## Search among crystals that contain tin for a target transverse speed of sound

Among 10 crystals that contain tin, I searched for one with a transverse speed of sound within 0.1 km/s of 1.8 km/s, calculating the candidates one at a time with PBEsol in VASP 6.6.1.

The table below lists the volume per atom of each candidate, taken from earlier calculations.

```
candidate     structure  volume per atom (Å³)
SiGeSn2O8          Imm2                 10.43
SiSn        zinc blende                 26.97
SnPbSe2            R-3m                 27.36
BaSnF6             R-3m                 14.97
NaTiSnBiO6           R3                 12.24
Ba2SnPbO6        P4/mmm                 14.96
SiGeSn2O8            Pm                 10.37
Cd3SnTe4         P4/mmm                 27.93
HfSnO4           Pmn2_1                 12.29
Si3Sn              R-3m                 23.29
```

For crystals that contain tin, earlier results indicate that a larger volume per atom mostly goes with a smaller value of transverse speed of sound, and I chose the candidates with this in mind. A first run for Si3Sn gives 3.5 km/s. The result lies above the target, so the next candidate was Cd3SnTe4, with a larger volume per atom of 27.93 Å³. Its result is 1.8 km/s. I stopped at Cd3SnTe4, which gives 1.8 km/s and so meets the target.